## Solution: picking one of the films with (10-10) faces with a set surface energy

Question: which of the 8 films with (10-10) faces reaches a surface energy of 0.630 J/m², within 0.070 J/m²? It is answered by calculating one candidate at a time with PBE in VASP 6.6.1. Earlier calculations give the following values of mean nearest-neighbour distance for the candidates.

| candidate | crystal structure | film | mean nearest-neighbour distance (Å) |
|---|---|---|---|
| AlAs(10-10) | wurtzite | 14.0 Å | 2.45 |
| LiMg2(10-10) | R32 | 4.7 Å | 2.95 |
| Al3Ni2(10-10) | P-3m1 | 3.5 Å | 2.40 |
| TaMoN2(10-10) | P-3m1 | 10.0 Å | 2.15 |
| Ag(10-10) | P6_3/mmc | 5.1 Å | 2.87 |
| CaAgP(10-10) | P-62m | 12.2 Å | 2.72 |
| MgZrN2(10-10) | R-3m | 5.6 Å | 2.01 |
| Co(10-10) | hcp | 10.8 Å | 2.45 |

Among films with (10-10) faces, a larger mean nearest-neighbour distance has mostly gone with a lower surface energy in earlier results, so the search uses this as a guide.

1. Candidate one, Co(10-10), has a surface energy of 2.270 J/m².
2. Since the value is too high, the search moves to a larger mean nearest-neighbour distance. The choice is LiMg2(10-10) (2.95 Å), which gives 0.641 J/m².

The search therefore ends here, after two runs, with the crystal that reaches 0.630 J/m².